**Target strain normal to the plane of Hf3NbO8 (P-4m2): scan over biaxial strain in the (001) plane**

We searched for the biaxial strain in the (001) plane that brought the strain normal to the plane of Hf3NbO8 (P-4m2) to 0.51 %, within 0.09 %, using PET-OMat-S calculations in UPET. Runs were limited to -2, -1, +1 and +2 %, and the answer was sought among these settings only.

We started at +1 %, which gave −0.40 %. The value at that point was too low. Since a crystal that is stretched in a plane usually gets thinner across it, the next run used −1 %, which gave 0.45 %. That result was close enough to 0.51 %, so the search stopped after two runs.